Strain along [0001] under uniaxial stress as a control on the band gap of Al3InN4 (P3m1)

Using PBEsol in VASP, the strain along [0001] under uniaxial stress is varied until the band gap of Al3InN4 (P3m1) lies within 0.010 eV of 1.661 eV. Only the settings -3.6, -2.4, -1.2 and 0 % were available for the runs.

With the setting at 0 %, the first result is 1.378 eV. Starting at the edge of the range produced a result that was too low. The search therefore continues on the one remaining side with -2.4 %, for which the calculation gives 1.573 eV. From a linear estimate through the last two runs, the target lies near -3.5 %, so the next run is at -3.6 %, the closest setting available. It gives 1.656 eV. With this value inside the tolerance, the search stops after three runs.